The target is a density of states near the Fermi level of 0.174 states/eV per atom for Si2Sn (P3m1), within 0.005 states/eV per atom. We calculate with PBEsol in CP2K to locate the biaxial strain in the (0001) plane that gives it. We take the crystal structures as relaxed with PBE and do not relax them again. Runs are available at -3.6, -2.4, -1.2 and 0 % and at no other setting.

At 0 %, the first calculation yields 0.161 states/eV per atom. With the first run at an end setting already too low, the search continues in the one direction left open. It tries -2.4 % and obtains 0.204 states/eV per atom. A straight line through the last two runs reaches the target at about -0.7 %. The nearest available setting, -1.2 %, gives 0.177 states/eV per atom. This falls inside the tolerance, and no further run is needed.